Goal: find among 11 crystals of three elements one with a longitudinal speed of sound of 3.611 km/s within 0.300 km/s. Candidates are calculated one after another using PET-OMAD-S in UPET 0.3.1.

Earlier calculations give the volume per atom for every candidate. These values are listed here.

| candidate | structure | volume per atom (Å³) |
|---|---|---|
| LuPtSb | half-Heusler | 22.464 |
| Y3Mg2Tl | P-3m1 | 26.177 |
| Cu5PdSn6 | P-3m1 | 18.494 |
| WMoO6 | P2_1 | 13.704 |
| ZrTi2B6 | R-3m | 9.032 |
| VAlRe2 | F-43m | 13.958 |
| ZrVSi2 | Pmmm | 15.039 |
| RbMgF3 | cubic perovskite | 13.393 |
| NbRhIr2 | P4/mmm | 14.504 |
| TiNbSi2 | Cmmm | 14.971 |
| AlB2N3 | Cmc2_1 | 7.173 |

For crystals of three elements, earlier results link volume per atom and longitudinal speed of sound. A larger volume per atom mostly means a lower longitudinal speed of sound. The next candidate is chosen on that basis.

Starting candidate: TiNbSi2, with 6.399 km/s.

That is too high. Next comes a crystal with a larger volume per atom: Cu5PdSn6, at 18.494 Å³. It gives 3.976 km/s.

The value is too high, so the search moves to a larger volume per atom. LuPtSb has 22.464 Å³, and its result is 3.706 km/s.

This is the crystal that was looked for. The search ends here.